The question is which strain along [11-20] under uniaxial stress brings the volume per atom of YCo5 (P6/mmm) to 13.81 Å³, within 0.01 Å³. It is answered with SevenNet-0 in SevenNet. The data set covers -2, -1, 0, +1 and +2 % and no other settings.

The search begins at +1 %, with a result of 13.89 Å³. The current value is too high. The next setting is 0 %, because stretching a crystal usually gives it more volume. The result is 13.85 Å³. A linear estimate places the target at about -1.0 %. So the next run is at -1 %, which gives 13.81 Å³. The result is within the tolerance, so no further run is needed.